Target: a minimum direct gap of 0.397 eV for InAs (wurtzite), with a tolerance of 0.030 eV. We vary the thickness of a film with (10-10) faces and calculate each case with PBEsol in the unnamed code. Any run has to use one of 7.5, 11.2, 14.9 and 18.7 Å. Settings in between are not available.

At 11.2 Å the result is 0.583 eV.

This is above the target, and one run is not enough to know which way to move. At 14.9 Å the result is 0.409 eV.

This is close enough to 0.397 eV, within the tolerance. The search ends after two runs.